Identification of a crystal of prescribed surface energy among films that contain iron

The task is to find, among 8 films that contain iron, one whose surface energy equals 1.79 J/m² within 0.06 J/m². Each candidate is calculated in turn with VASP at the PBEsol level.

In the following table, the mean nearest-neighbour distance known from earlier calculations is shown for each candidate.

```
candidate,crystal structure,film,mean nearest-neighbour distance (Å)
FeSb(10-10),NiAs type,3.4 Å,2.518
Fe2RuPb(110),Heusler,6.5 Å,2.601
Zr2Fe(101),I4/mcm,10.4 Å,2.540
FeCo2WP2(100),Pmn2_1,7.2 Å,2.229
FeNi3(111),Cu3Au type,4.0 Å,2.385
Fe4Ni(010),Fmmm,5.9 Å,2.403
Fe2As(100),P4/nmm,7.1 Å,2.398
FeNiB2(010),Pmc2_1,3.9 Å,1.858
```

Among films that contain iron, those with a larger mean nearest-neighbour distance have mostly been found to have a lower surface energy. The choice is guided accordingly. A first calculation is made for FeCo2WP2(100), giving 2.64 J/m². Too high a value calls for a larger mean nearest-neighbour distance, and FeSb(10-10), with 2.518 Å, is calculated next, yielding 1.20 J/m². By a straight line through the last two points, the target lies near a mean nearest-neighbour distance of 2.400 Å. Fe2As(100), with 2.398 Å, comes closest and gives 1.76 J/m². The search is ended here, since this crystal is the one sought. It was found after three runs.